The task is to find which of 14 crystals that contain molybdenum has a density of states near the Fermi level of 0.584 states/eV per atom, to within 0.040 states/eV per atom. We work through the candidates one by one. The calculations use PBE in SIESTA.

The following table gives the mean nearest-neighbour distance of every candidate, taken from earlier calculations.

| candidate | structure | mean nearest-neighbour distance (Å) |
|---|---|---|
| Ta2Co3Mo3 | Amm2 | 2.58 |
| IrMo3 | Pmm2 | 2.73 |
| Sr2TiMoO6 | I4/m | 2.15 |
| RuMo | P4/mmm | 2.75 |
| HfMoP2 | P-3m1 | 2.53 |
| TiMoN | Cmmm | 2.04 |
| ScCrMo2 | P2/m | 2.68 |
| TaWMoP3 | P3m1 | 2.48 |
| TiMo | P4/mmm | 2.66 |
| MoB4 | Immm | 1.87 |
| NiMoSiGe | P2_1/m | 2.36 |
| Ti3Ga4Mo3 | Amm2 | 2.55 |
| TiNbMo2N4 | Cm | 2.10 |
| Zr3MoSi4 | Pm | 2.57 |

Earlier results for crystals that contain molybdenum show a trend. Those with a larger mean nearest-neighbour distance mostly have a higher density of states near the Fermi level. I used this to choose the next candidate. The first candidate is Ti3Ga4Mo3. Its density of states near the Fermi level comes out as 0.448 states/eV per atom. The result is below the target. The next candidate should have a larger mean nearest-neighbour distance. We choose TiMo, at 2.66 Å. It gives 1.347 states/eV per atom. From the last two results, a straight line suggests a mean nearest-neighbour distance near 2.57 Å. We take Zr3MoSi4, whose mean nearest-neighbour distance is 2.57 Å. The result is 0.576 states/eV per atom. This is within the tolerance. So this crystal is the one, found after three runs.